### Adjusting strain along [010] under uniaxial stress to set the electron mean free path at 300 K of TiSi2 (Fddd)

Calculations with PBEsol in the unnamed plane-wave code were used to find the strain along [010] under uniaxial stress at which the electron mean free path at 300 K of TiSi2 (Fddd) came to 12.06 nm, to within 0.06 nm. Runs were available for -1.5, -0.75, 0, +0.75 and +1.5 %, and only for these.

The run at −0.75 % came first and yielded 12.61 nm. A second run was made at −1.5 %, because the value was too high and one run did not show the direction. This run gave 12.83 nm.

Going the other way, the next run at +0.75 % gave 12.06 nm. This lay close enough to 12.06 nm, and the search was ended after three runs.